Here the task is to find, among 12 crystals of space group P-3m1, a crystal whose volume per atom is 26.0 Å³, with a tolerance of 0.7 Å³. Each candidate is calculated separately with optB88-vdW, running SIESTA 5.4.2.

I already know the mean atomic mass of all candidates. Here it is:

```
candidate   mean atomic mass (u)
CrS2                       38.71
Re2MoO9                    51.03
Hf3SnSe8                  107.16
CrSe2                      69.98
Li2CuCl3                   30.63
Sr3Ti2RuO9                 40.24
WMo3N4                     65.96
CrTe2                     102.40
Sc4GeTe7                   95.47
Rb2ZnNiCl6                 50.77
KAlMo2O8                   32.16
Sb2Te3                    125.26
```

Earlier results for crystals of space group P-3m1 show that those with a higher mean atomic mass mostly have a larger volume per atom. I use this to guide my choice.

1. Starting with CrS2, I get 17.4 Å³.
2. The result is too low. The next candidate should have a higher mean atomic mass, so I take CrSe2, with 69.98 u, and obtain 20.9 Å³.
3. A linear estimate from the last two runs gives a mean atomic mass of about 115.54 u. The closest candidate still available is Hf3SnSe8, at 107.16 u, and it comes out at 26.3 Å³.

That meets the target 26.0 Å³ within the tolerance, so the search ends with this crystal.